Search over share of Al replaced by In for a target transverse speed of sound of YAl3 (Cu3Au type)

Using UPET with PET-MAD-S 1.6, we change the share of Al replaced by In for YAl3 (Cu3Au type) until its transverse speed of sound lies within 0.100 km/s of 1.928 km/s. Only 0, 16.7, 66.7, 83.3 and 100 % are available as settings for the runs.

The run at 66.7 % comes first and returns 2.454 km/s. Too high. With a single point the direction is unknown, so we try 83.3 %, which gives 2.158 km/s.

A straight line through the last two runs reaches the target near 96 %. The nearest available setting is 100 %, which gives 1.911 km/s. The result is close enough to 1.928 km/s, and the search ends here.

Table of the runs described above, in the order made:

| share replaced (%) | transverse speed of sound (km/s) |
|---|---|
| 66.7 | 2.454 |
| 83.3 | 2.158 |
| 100 | 1.911 |